**A target band gap among crystals that contain carbon**

Which of 12 crystals that contain carbon has a band gap of 1.19 eV, within 0.05 eV? We calculate the band gap for one candidate at a time with PBE+D3(BJ) in Quantum ESPRESSO 7.5. All crystal structures had been relaxed with PBEsol before these calculations.

The candidates and their known mean atomic mass are as follows.

```
candidate,structure,mean atomic mass (u)
SiC5,P3m1,15
Si3C5,P-43m,18
SiGe2As4CO2,P1,52
Au2GeCO,Amm2,99
Ge3Pb4C,Amm2,132
SnC,P6_3mc,65
Si3GeSnC3,Cm,39
GeAs2CO,Cc,50
CuSbC2O6,R-3,31
K6SeC,R-3m,41
Al4C3,R-3m,21
LaCuC2O6,R-3,32
```

In crystals that contain carbon, a higher mean atomic mass tends to come with a smaller band gap. Earlier results show this, and it steers the next pick.

1. The first candidate is Si3GeSnC3. Its band gap comes out as 0.00 eV.
2. That is too low. So we take a crystal with a lower mean atomic mass: SiC5, at 15 u. It gives 1.16 eV.

The target was 1.19 eV, and this crystal meets it. We stop after two runs.